We require a crystal, from 10 crystals that contain titanium, whose density is 10.9 g/cm³ (tolerance 0.3 g/cm³). Each candidate is calculated in turn with GPAW 26.7.0 at the PBEsol level. The candidates and their known mean atomic masses are listed below.

| candidate | mean atomic mass (u) |
|---|---|
| HfTiN2 (P-6m2) | 63.59 |
| HfTi2VO8 (Cmm2) | 37.76 |
| TiNbRu2 (Heusler) | 85.73 |
| Ti3Al8Mo (Amm2) | 37.95 |
| HfTi3N4 (Pm-3m) | 47.26 |
| TiTaRe2 (Pmmm) | 150.31 |
| ZrTi3Si4 (Pm) | 43.40 |
| ZrHfTiSiO8 (Imm2) | 39.47 |
| ZrTiCd2O6 (R3) | 45.99 |
| TiVSiGe (Pmmn) | 49.88 |

The selection draws on earlier results for crystals that contain titanium, in which a higher mean atomic mass has mostly been accompanied by a higher density. The first calculation, for Ti3Al8Mo, yields 4.1 g/cm³. Next comes TiNbRu2, chosen for its higher mean atomic mass of 85.73 u because the last result was too low, and it yields 9.6 g/cm³. The value falls short of the target. We therefore moved to TiTaRe2, whose mean atomic mass is higher at 150.31 u, and obtained 16.3 g/cm³. Search closed after three runs. On the results to date and the rule used to guide the search, the required crystal should have a mean atomic mass between 85.73 u and 150.31 u. None of the candidates not yet tried falls within that range. The nearest result was that of TiNbRu2, at 9.6 g/cm³.